Which of 11 crystals that contain silicon had a maximum zone-centre phonon frequency without LO shift of 906 cm⁻¹, within 20 cm⁻¹? To find out, we calculated the maximum zone-centre phonon frequency without LO shift of one candidate at a time, using PBEsol in VASP.

The following table shows the bulk modulus for each candidate, taken from earlier calculations.

| candidate | structure | bulk modulus (GPa) |
|---|---|---|
| NbNi2Si2 | I4/mmm | 208.93 |
| Ti3MoSi4 | Pmmm | 158.02 |
| WSi | WC type | 232.50 |
| ZrTiSi | P4/nmm | 141.77 |
| NbRhSi | half-Heusler | 202.88 |
| SiGeO4 | I4_1md | 258.91 |
| NbSi2 | I4/mmm | 182.50 |
| Si3N4 | I-43d | 261.05 |
| FeNiSi4 | P4/mmm | 183.43 |
| Si3GeO8 | C2/m | 277.54 |
| HfSiSn2O8 | Cmmm | 219.20 |

Among crystals that contain silicon, a higher bulk modulus had mostly gone together with a higher maximum zone-centre phonon frequency without LO shift in earlier results. This pattern helped us decide which candidate to try. Our first calculation was for NbSi2, which gave 331 cm⁻¹. We were below the target. Following the rule of thumb, we tried Si3GeO8, whose bulk modulus of 277.54 GPa is higher. The result was 898 cm⁻¹. This was the crystal we had been looking for, so the search stopped here.